We look for a maximum atomic spin moment of 1.5 μB, within 0.1 μB, among 10 crystals of three elements. The maximum atomic spin moment is calculated with rSCAN in GPAW 26.7.0, one candidate at a time. We did not relax the structures with the same method. That step was done with PBE. Here is the density of states near the Fermi level of each candidate, as found in earlier calculations.

\begin{tabular}{lr}
\hline
candidate & DOS within 0.2 eV of the Fermi level (states/eV per atom) \\
\hline
CoNiCu2 (P3m1) & 0.712 \\
FeCoB2 (Amm2) & 0.554 \\
MnCoB2 (Amm2) & 0.537 \\
Mn3FeSi4 (R3) & 0.365 \\
Cr2AsP (P-6m2) & 0.533 \\
TiCr2Ge6 (C222) & 0.433 \\
Co3Ni2Cu (P-3m1) & 0.875 \\
Hf2CrN3 (P-3m1) & 0.286 \\
Co3Ni2Ag (P-3m1) & 0.981 \\
LaCo2As2 (I4/mmm) & 0.557 \\
\hline
\end{tabular}

We can lean on earlier results for crystals of three elements. In those, crystals with a higher density of states near the Fermi level mostly had a smaller maximum atomic spin moment. The choice follows this trend.

First up is LaCo2As2, with a maximum atomic spin moment of 1.0 μB. We are below the target. So we look for a lower density of states near the Fermi level. Hf2CrN3, at 0.286 states/eV per atom, gives 2.3 μB. Using a straight line through the last two results, we aim for a density of states near the Fermi level near 0.453 states/eV per atom. The best match left is TiCr2Ge6, at 0.433 states/eV per atom. It gives 2.2 μB. This is too high, so we go to a crystal with a higher density of states near the Fermi level. That is FeCoB2, with 0.554 states/eV per atom. Its result is 1.5 μB. This is the crystal we were looking for.